Question: at which share of Ag replaced by Cu does the mean nearest-neighbour distance of AgBr (zinc blende) come to 2.45 Å, within 0.01 Å? I answer it with AM05 calculations in SIESTA 5.4.2. I have no settings other than 0, 25, 50, 75 and 100 % to work with.

At 75 % the result is 2.49 Å. The result is too high. With only one point I do not know which way to move, so I run 50 %: 2.52 Å. Wrong direction. I go to the other side, 100 %. It gives 2.45 Å. That meets the target of 2.45 Å, and I end the search.

The runs described above, in the order they were made:

```
share replaced (%),mean nearest-neighbour distance (Å)
75,2.49
50,2.52
100,2.45
```